The task is to find the biaxial strain in the (100) plane at which TiRuO4 (P-42_1m) has a strain normal to the plane of 0.705 %, to within 0.100 %. The calculations use r2SCAN in VASP 6.6.1. The calculations can be set up for the following settings and no others: -1, -0.5, +0.5 and +1 %.

A first run at +0.5 % returns -0.722 %. So far the result is too low. We know that a crystal that is stretched in a plane usually gets thinner across it. This points to -1 % as the next setting, which gives 1.360 %.

A straight line through the last two runs reaches the target at about -0.53 %. The nearest available setting is -0.5 %, which gives 0.682 %. This meets the target of 0.705 % within the tolerance, and the search stops.